This section follows a search for the biaxial strain in the (010) plane at which the band gap of VSbBr8 (P2) equals 0.210 eV within 0.004 eV, using LDA in ABINIT. The atomic positions and cell shapes had already been relaxed with PBE+D3(BJ) before the present calculations. Runs exist for -4.5, -3, -1.5 and 0 % and for no other settings, so the question has to be answered on this grid.

At 0 %, the starting point, the result is 0.241 eV.

Since the first run, made at the end of the range, gave a value that was too high, every setting that could lower it lies on the same side. We take −1.5 % next and find 0.212 eV.

With this value inside the tolerance, the search is complete after two runs.